**Searching crystals that contain germanium for a target band gap**

The aim is to find, among 15 crystals that contain germanium, one whose band gap is 0.38 eV within 0.07 eV. Candidates are done one at a time, with GFN1-xTB in tblite 0.8.0. Earlier calculations provide the volume per atom of every candidate. The table shows them.

| candidate | structure | volume per atom (Å³) |
|---|---|---|
| Si2Ge3SnC6 | Cm | 12.1 |
| HfSi4GeN8 | R3m | 9.7 |
| GeSnC14 | Imm2 | 7.5 |
| Ge7SnC4 | Cm | 16.5 |
| TaSi4Ge4C | Imm2 | 19.8 |
| GeC7 | Cm | 7.2 |
| SiGe4C5 | Cm | 12.5 |
| Si8Ge3Sn | Cm | 23.2 |
| SiGe5 | P3m1 | 23.9 |
| Si4Ge5Sn | I-4 | 23.8 |
| Si3Ge2PbC2 | Pm | 17.9 |
| Si6GeSnC8 | Cm | 11.6 |
| Si6GeSn | Pm | 23.2 |
| Si3Ge2 | R-3m | 22.8 |
| GeC | Pnnm | 12.8 |

Earlier results on crystals that contain germanium give a trend. Where the volume per atom is larger, the band gap is mostly smaller. The choice of candidate follows it.

The first candidate is SiGe5. Its band gap comes out at 0.23 eV. This is below the target. A candidate with a smaller volume per atom is needed, and Si3Ge2 (22.8 Å³) is chosen. It gives 0.37 eV. This crystal is the one sought. No further candidates need checking.